## Crystals that contain gallium: picking one by its formation energy

Which of these 14 crystals that contain gallium has a formation energy of -0.1936 eV/atom, within 0.0200 eV/atom? We find out by running PET-OMat-S+D3(BJ) in UPET on one candidate at a time. From earlier calculations we already have the volume per atom of each candidate, and we put them in a table.

| candidate | structure | volume per atom (Å³) |
|---|---|---|
| Ga2CdGeAs4 | I-42m | 24.125 |
| Ga3In5S8 | Cm | 24.238 |
| Ga3BSbAs3 | Cm | 21.770 |
| Al3Ga2SbAs4 | R3m | 24.063 |
| Al2Ga2Sb2AsP | Pm | 25.123 |
| AlGa2Sb3 | Cm | 28.922 |
| Ga6In6TeSe5S6 | P31m | 25.780 |
| GaIn2As3 | P3m1 | 26.723 |
| AlGa9In2N12 | P31m | 12.070 |
| Ga3InAs4 | P-43m | 24.342 |
| AlGaInSb3 | Imm2 | 30.889 |
| Y2GaN3 | R3 | 15.380 |
| Ga4InP5 | I-4 | 21.145 |
| Ga5InP6 | Cm | 21.038 |

Earlier results for crystals that contain gallium show that those with a larger volume per atom mostly have a higher formation energy. We use that to pick which candidate to try.

The first candidate is AlGaInSb3, which gives -0.0465 eV/atom.

That is too high, so we pick a crystal with a smaller volume per atom: AlGa2Sb3, at 28.922 Å³, which gives -0.0760 eV/atom.

Fitting a straight line to the last two results, we land at a volume per atom of roughly 21.081 Å³. Among those left, Ga5InP6 is closest with 21.038 Å³, and it gives -0.3520 eV/atom.

If we draw a straight line through the last two points, the target sits near a volume per atom of 25.563 Å³. The closest remaining candidate is Ga6In6TeSe5S6, at 25.780 Å³, and it gives -0.5193 eV/atom.

The rule of thumb fails for Ga6In6TeSe5S6, whose result moves away from the target. We note that volume per atom isn't all that counts and keep going. Since we're below the target, we try GaIn2As3, with its larger volume per atom of 26.723 Å³. It gives -0.1823 eV/atom.

This crystal fits -0.1936 eV/atom, and the search ends here after five runs.